### Target volume per atom of Co6NiRu (Pm): determination of the required strain along [001] under uniaxial stress

The strain along [001] under uniaxial stress at which the volume per atom of Co6NiRu (Pm) reaches 11.365 Å³ within 0.007 Å³ is sought. It is determined by MACE-MPA-0 calculations with MACE. Runs are restricted to -2.25, -1.5, -0.75 and 0 %, and no other settings can be used.

At 0 %, a value of 11.411 Å³ is obtained. It is known that stretching a crystal usually gives it more volume. With the current value too high, -1.5 % was therefore chosen next, and 11.315 Å³ was obtained.

The linear estimate based on the last two runs is -0.72 %. Taking the nearest available setting, -0.75 %, yields 11.361 Å³. This is within the tolerance, and the search ends.

Listed below are all of the runs mentioned, in the order in which they were performed.

```
strain (%),volume per atom (Å³)
0,11.411
-1.5,11.315
-0.75,11.361
```